For Sr2TiRuO6 (I4/m) we set out to find the biaxial strain in the (001) plane at which its volume per atom reaches 12.354 Å³, within 0.020 Å³, by calculation with SevenNet-0 in SevenNet. Our runs are restricted to 0, +0.8, +1.6 and +2.4 %, which means any answer must come from among these points.

The search opened with a run at +0.8 %, which gave 12.475 Å³. The value obtained so far was too high, and since stretching a crystal usually gives it more volume, the search moved to 0 %, which gave 12.365 Å³. That is close enough to the target of 12.354 Å³, and no further runs were needed.